# Matching a set minimum direct gap across crystals of four elements

Candidates are calculated one after another until one has a minimum direct gap of 2.7 eV, within 0.1 eV. The pool holds 8 crystals of four elements. The method is G0W0@PBE in VASP 6.6.1. Before these calculations, all structures were relaxed with LDA. Already known for all candidates is the mean atomic mass. It appears in the table.

```
candidate           mean atomic mass (u)
Al2GaAsP2 (P3m1)                    43.4
ScAlCu2O4 (P-3m1)                   32.9
Sr2NbAlO6 (P4/mmm)                  39.1
Sc2AlInN4 (P2/m)                    36.0
GaIn3SbP3 (R3m)                     78.6
NaTi2BiO6 (P4mm)                    42.4
ScAlGa2S6 (R3)                      40.4
BaCdAsF (P4/nmm)                    85.9
```

Among crystals of four elements, a higher mean atomic mass mostly goes with a smaller minimum direct gap. This rule comes from earlier results. It is used to pick the next candidate.

The calculation for ScAlGa2S6 comes first. Its minimum direct gap is 2.2 eV. The value is too low. The search moves to a lower mean atomic mass. For ScAlCu2O4, with 32.9 u, the result is 3.2 eV. The last two results, joined by a straight line, suggest a mean atomic mass of about 36.6 u. Among those left, Sc2AlInN4 (36.0 u) is closest, and it gives 2.7 eV. The crystal matches the target within the tolerance. No further candidates are needed.